I sought the biaxial strain in the (0001) plane at which the volume per atom of MoN (P6_3mc) reaches 9.834 Å³ within 0.020 Å³, using PBEsol calculations in VASP. Calculations can be carried out only at the following settings: -3, -2, -1 and 0 %.

I began at −3 % and obtained 9.422 Å³.
Given that stretching a crystal usually gives it more volume, and that the value so far was too low, the appropriate next setting was −2 %. At this setting I found 9.562 Å³.
A straight line through the last two runs reaches the target at about −0.1 %. The nearest available setting is 0 %, which gave 9.838 Å³.
This lies within the tolerance around the target of 9.834 Å³, so I ended the search after three runs.